# Adjusting pressure to bring MgTiO3 (I4/mcm) to a target lattice parameter a

I search for the pressure that gives MgTiO3 (I4/mcm) a lattice parameter a of 5.2895 Å (tolerance 0.0030 Å), calculating with PBE in Quantum ESPRESSO 7.5. The settings available to me are 0, 2, 4 and 6 GPa, and no others.

At 0 GPa the first run gives 5.3152 Å.

The value so far is too high. Since pressure usually shortens the lattice parameters, I moved to 4 GPa, which gives 5.2674 Å.

Taking the last two points as a straight line puts the target at roughly 2.2 GPa, so I go to 2 GPa, the nearest setting. It gives 5.2906 Å.

This is close enough to 5.2895 Å, and the search ends.